**Adjusting the uniaxial stress of Ti5C2N3 (I4/mmm) by strain along [001] under uniaxial stress**

Calculations with PET-OMat-S in UPET are carried out at several settings of strain along [001] under uniaxial stress in order to determine where the uniaxial stress of Ti5C2N3 (I4/mmm) reaches -7.2 GPa, within 1.0 GPa. Runs can be carried out at -3, -1.5, +1.5 and +3 % only.

A first calculation is carried out at +1.5 %. It gives 6.3 GPa.

The present value is too high. As more stretching needs more tensile stress, the appropriate next setting is -3 %. The calculation at this setting gives -16.7 GPa.

A linear estimate based on the last two results places the target near -1.1 %. The run is made at the closest available setting, -1.5 %, and yields -7.6 GPa.

This result is within the tolerance, and the search ends after three runs.